Goal: a lattice parameter c of 5.444 Å for IrTe2 (C2/m), within 0.020 Å, by varying the share of Te replaced by Se. All runs use PBE in CP2K. Only the settings 0, 16.7, 50, 83.3 and 100 % are available for runs.

The search starts at 83.3 % with a result of 5.198 Å. The value is too low. With only one run the direction is unknown, so the next run probes 16.7 % and gives 5.431 Å. The tolerance is met, which completes the search after two runs.